This study seeks the thickness of a film with (110) faces that brings the minimum direct gap of YPO4 (I4_1/amd) to 4.872 eV, within 0.020 eV, by means of PBEsol calculations with the unnamed code. Runs could be performed exclusively at 4.9, 7.3, 9.7 and 12.2 Å, and no intermediate settings were considered.

We begin at 12.2 Å, which gives 4.938 eV.

A result that is too high at the outermost setting leaves only one direction open. The subsequent run therefore used 9.7 Å, for which the value was 4.874 eV.

The value thus meets the target of 4.872 eV within the stated tolerance, and the search ends here after two runs.